Tuning the volume per atom of CuO2 (Fd-3m) through the biaxial strain in the (001) plane

The volume per atom of CuO2 (Fd-3m) depends on the biaxial strain in the (001) plane. We look for the biaxial strain in the (001) plane that gives 12.056 Å³, within 0.009 Å³. For this we run PBE calculations in GPAW 26.7.0. Only a fixed set of settings is available. These are 0, +0.75, +1.5 and +2.25 %.

We begin with 0 %. This gives 11.880 Å³. Our value is too low. It is known that stretching a crystal usually gives it more volume. This points to +0.75 % as the next setting. With +0.75 %, the value is 11.921 Å³.

The last change helped, but not enough. We go on to +2.25 %, which gives 12.052 Å³. The value lies within the tolerance. We stop after three runs.